# A survey of crystals of two elements for a target Young's modulus

To identify, among 16 crystals of two elements, a crystal with a Young's modulus of 51.1 GPa to within 10.0 GPa, PBEsol calculations in GPAW are carried out for one candidate after another. Previous calculations provide the mean nearest-neighbour distance for all of the candidates. These values are given below.

| candidate | structure | mean nearest-neighbour distance (Å) |
|---|---|---|
| VPd3 | Cu3Au type | 2.717 |
| LiMg2 | P-3m1 | 3.080 |
| CsCl | CsCl type | 3.519 |
| TiO2 | fluorite | 2.072 |
| HfMn | CsCl type | 2.714 |
| Cs3Ba | Fm-3m | 4.906 |
| BaO | rock salt | 2.759 |
| CuCl | wurtzite | 2.283 |
| Al3Ag | Cu3Au type | 2.855 |
| GaPt3 | Cu3Au type | 2.753 |
| Si3N4 | I-43d | 1.752 |
| AgMo3 | Cu3Au type | 2.790 |
| SiGe11 | Cm | 2.442 |
| SrHg | CsCl type | 3.405 |
| NbIr3 | Cu3Au type | 2.742 |
| Si7Ge | Amm2 | 2.359 |

The choice is guided by earlier results for crystals of two elements, in which the Young's modulus is mostly lower where the mean nearest-neighbour distance is larger.

The first candidate is VPd3, whose Young's modulus comes out at 254.9 GPa. Being too high, the result points towards a larger mean nearest-neighbour distance. The choice falls on CsCl (3.519 Å), which gives 28.1 GPa. A straight line through the last two results puts the target at a mean nearest-neighbour distance of about 3.438 Å. Of the remaining candidates, SrHg comes nearest (3.405 Å), and it gives 44.8 GPa. This crystal therefore meets the requirement, and the search is complete.